We have 9 single layers that contain tellurium and want one whose electron affinity is 4.32 eV, give or take 0.04 eV. We calculate the electron affinity for one candidate after another with HSE06 in VASP. We don't relax the structures in these runs. That step uses r2SCAN, a different method, and happens first.

Here is the band gap for each candidate, taken from earlier calculations.

```
candidate,band gap (eV)
GaBi2SbTe6,0.78
HfTeS,0.59
In2Sb4Te3Se6,0.67
GaTeCl,3.26
CdBi2Te4,1.25
WMoTe3S,1.44
Pb3Bi2Sb4Te12,1.23
W2Te3S,1.48
Bi2Sb4TeSe8,1.01
```

Earlier results for single layers that contain tellurium show that those with a larger band gap mostly have a smaller electron affinity. We use that to pick which candidate to try.

We begin with In2Sb4Te3Se6 and get 5.06 eV.

That lands too high. We choose W2Te3S, which has a larger band gap of 1.48 eV, and get 3.63 eV.

The linear estimate from our last two results points to a band gap of about 1.09 eV. We take Bi2Sb4TeSe8, nearest at 1.01 eV, and get 4.87 eV.

If we draw a straight line through the last two points, the target sits near a band gap of 1.22 eV. The closest remaining candidate is Pb3Bi2Sb4Te12, at 1.23 eV, and it gives 4.32 eV.

So Pb3Bi2Sb4Te12 is our answer, with 4.32 eV. It takes four runs to get there.